A crystal with a formation energy of -1.06 eV/atom, within a tolerance of 0.03 eV/atom, is sought among 9 crystals that contain sulfur. Calculations are performed one crystal at a time, with PBE in Quantum ESPRESSO 7.5.

The candidates and their previously known mean atomic masses are as follows.

```
candidate    structure  mean atomic mass (u)
HfTi2VS8            P2                    48
InCuSeS     I2_12_12_1                    72
MgPb2S3          P-3m1                    89
ZnPb4Se4S4         R3m                   103
CaCuSO            Cmcm                    38
TlCu2S2         I4/mmm                    79
Mn2TeS             R3m                    67
Au2SiS3             Cc                    86
Zn4SnS5          I-4m2                    54
```

Earlier results for crystals that contain sulfur show that those with a higher mean atomic mass mostly have a higher formation energy. This is used to guide the choice of candidates.

1. Starting with TlCu2S2, a value of -0.26 eV/atom was obtained.
2. To bring the value down, the search moved to a lower mean atomic mass: CaCuSO, with 38 u, gave -1.35 eV/atom.
3. Joining the last two results by a straight line, the target corresponds to a mean atomic mass of approximately 49 u. The calculation for HfTi2VS8, the nearest remaining candidate at 48 u, gave -1.08 eV/atom.

The result lies within the tolerance, and the crystal is taken as the one that was looked for.